Calculations with PBE in VASP 6.6.1 determine which pressure brings the maximum zone-centre phonon frequency without LO shift of CuAgCl2 (R3m) to 316.9 cm⁻¹, within 4.0 cm⁻¹. The settings at which a run can be performed are 0, 1.5, 3 and 6 GPa, and no intermediate values are available.

The search starts at 0 GPa, which gives 236.7 cm⁻¹. Because the starting setting lies at the edge of the range and its result is too low, the remaining settings all lie on one side. Of these, 1.5 GPa is run next and yields 255.1 cm⁻¹. By a linear estimate through the last two points, the target lies at about 6.5 GPa. The next run uses 6 GPa and yields 316.0 cm⁻¹. With this result inside the tolerance of the target, the search is complete.